Search over biaxial strain in the (11-20) plane for a target minimum direct gap of GaInO3 (R3c)

At which biaxial strain in the (11-20) plane does the minimum direct gap of GaInO3 (R3c) reach 1.352 eV, within 0.020 eV? PBE calculations in ABINIT 10.8.3 are used to find out. Only -3, -1.5, 0, +1.5 and +3 % can be used as settings for the runs.

The search begins at 0 %, with a result of 1.509 eV. The result is above the target. A run at −1.5 % shows which way to move, giving 1.609 eV. The last two runs, joined by a straight line, point to about +2.4 %. At +3 %, the nearest setting available, the result is 1.198 eV. A straight line through the two latest results crosses the target at roughly +1.3 %. With +1.5 % as the nearest available setting, the run gives 1.351 eV. That matches the target of 1.352 eV within the tolerance, and the search stops here.